Finding the biaxial strain in the (001) plane that gives AuSn2Sb2 (Aea2) the right mean nearest-neighbour distance

To settle which biaxial strain in the (001) plane yields a mean nearest-neighbour distance of 2.8861 Å for AuSn2Sb2 (Aea2), within 0.0010 Å, a series of SevenNet-0 calculations was run in SevenNet. Runs are available at -1, 0, +1 and +2 % and at no other settings.

The first run, at 0 %, gives 2.8815 Å.

Since the value is too low and the direction is not yet known, a second run is made at -1 %. It yields 2.8862 Å. That is within the tolerance, so the search ends there, after two runs.